# Search over thickness of a film with (100) faces for the target surface energy of GaBP2 (P-4m2)

Runs with MACE-MPA-0 in MACE determine at which thickness of a film with (100) faces the surface energy of GaBP2 (P-4m2) equals 0.703 J/m², within 0.004 J/m². Only the settings 5.3, 8.8, 12.3 and 15.8 Å are available for runs.

At 8.8 Å, the first calculation yields 0.729 J/m². This is too high, and one run does not show which way to move, so the second run goes to 5.3 Å. It gives 0.772 J/m². The direction of the last step is wrong. A run on the other side, at 12.3 Å, yields 0.701 J/m². That is within the tolerance, which ends the search after three runs.